To find, among 10 crystals of space group Pnma that contain chlorine, the one with a band gap of 3.73 eV, within 0.20 eV, I calculated the candidates one by one using PBEsol in VASP.

For each candidate, the volume per atom is known from earlier calculations. Here they are:

```
candidate  volume per atom (Å³)
BiSeCl                     27.7
KClO3                      17.3
CsClO3                     22.1
CsPbCl3                    32.5
CdBiS2Cl                   23.2
BaCl2                      28.2
Li2HClO                    14.5
CaCl2                      22.4
PbCl2                      25.5
KFeCl3                     22.4
```

The choice was guided by earlier results for crystals of space group Pnma that contain chlorine, where those with a larger volume per atom mostly have a smaller band gap.

I started with CaCl2, whose band gap came out at 5.00 eV.

To bring the value down, the next candidate needed a larger volume per atom, so I took PbCl2 (25.5 Å³), which gave 3.75 eV.

This is therefore the crystal the search was meant to find, reached after two runs.